Calculations with PET-MAD-S 1.6, run in UPET 0.3.1, were set up to find the share of O replaced by Se at which the mean nearest-neighbour distance of GeSnO4 (single layer) reached 2.0351 Å, give or take 0.0300 Å. Only a fixed set of settings was available for the simulations: 0, 25, 62.5, 87.5 and 100 %.

The search began at 0 %, which gave 1.9504 Å.

An extreme setting opened the search and produced a value below the target. The next step therefore went the only way left, to 25 %, where the result was 2.0527 Å. The run at 25 % gave 2.0527 Å, close enough to 2.0351 Å, and the search ended after two runs.